Looking for the biaxial strain in the (001) plane that puts the minimum direct gap of CaGa4O7 (C2/c) at 4.31 eV to within 0.01 eV, using HSE06@PBE calculations in GPAW. Structures come from an earlier relaxation with PBE. The available settings are limited to -2, -1, 0, +1 and +2 %, and the answer must be sought among these.

At +1 % the first run comes out at 4.10 eV. That is too low, and one run doesn't show which way to go, so we tried +2 % next. It gives 4.02 eV.

The linear estimate says about -1.6 %. We ran the nearest available setting, -2 %, and got 4.31 eV. That matches 4.31 eV within the tolerance. Search finished.